# Screening of crystals that contain gallium for minimum direct gap

Calculations with optB88-vdW in SIESTA, made for one candidate at a time, are used to identify which of 14 crystals that contain gallium has a minimum direct gap of 3.8 eV, within 0.1 eV. For the relaxation of the structures, which was done first, PBE was used.

Known values of the mean atomic mass for all candidates appear in the table below.

```
candidate   structure  mean atomic mass (u)
Al2GaP3            Cc                 36.10
AlGa2As3         Imm2                 65.20
GaInBN3          P3m1                 39.56
ScGaBN3          P3m1                 27.92
Al5GaN6          P31m                 24.06
GaInP2           P3m1                 61.62
NaGaSe2        I4/mcm                 62.66
ScAl2Ga3N6         Cm                 32.68
BaGa2As2       P2_1/c                 85.32
Ga3InO6            R3                 42.00
AlGa5N6          P31m                 38.30
Ga2O3            R-3c                 37.49
Ga2BAsN4           Pm                 35.15
Ga3InP4           R3m                 55.99
```

Earlier results for crystals that contain gallium show that those with a higher mean atomic mass mostly have a smaller minimum direct gap, and this guides the choice. For the first candidate, AlGa5N6, the minimum direct gap comes out as 2.2 eV. This is too low, so a crystal with a lower mean atomic mass comes next: Al5GaN6, whose mean atomic mass is 24.06 u. It gives 3.8 eV. That crystal meets the target of 3.8 eV, and the search stops here.